Among 15 crystals that contain molybdenum, the aim is to find a crystal with a longitudinal speed of sound of 6.63 km/s, within 0.20 km/s. Each candidate is calculated in turn, using PET-OMat-S in UPET.

The following table lists the known mean atomic mass of each candidate.

| candidate | structure | mean atomic mass (u) |
|---|---|---|
| TaNbAgMo3 | Cmm2 | 112 |
| Co6WMo | P-6m2 | 79 |
| W3MoSi7Ge | Pm | 76 |
| Ba2WMoO8 | I-4 | 57 |
| TiMoN2 | Cc | 43 |
| TiVIrMo | F-43m | 97 |
| Ni5IrWMo | Amm2 | 96 |
| CrMo3N4 | P-6m2 | 49 |
| TaW2Mo | Ama2 | 161 |
| Ta3Mo2 | I4/mmm | 147 |
| NiMoSi2 | Pmn2_1 | 53 |
| CoMoGe2 | P2_1 | 75 |
| Ti5MoC6 | C2/m | 34 |
| Au7Mo | Fm-3m | 184 |
| CoMo3 | P4/mmm | 87 |

Since, among crystals that contain molybdenum, the longitudinal speed of sound has mostly been lower where the mean atomic mass is higher, the workflow takes this into account when choosing the next candidate.

The search starts with Ba2WMoO8, and the calculation gives 3.97 km/s.

Since the result lies below the target, a crystal with a lower mean atomic mass is taken next: Ti5MoC6, at 34 u, which gives 9.54 km/s.

With the last result too high, NiMoSi2 is chosen next for its higher mean atomic mass of 53 u. Its calculation gives 6.53 km/s.

This crystal is therefore the one the search was looking for, and the search ends after three runs.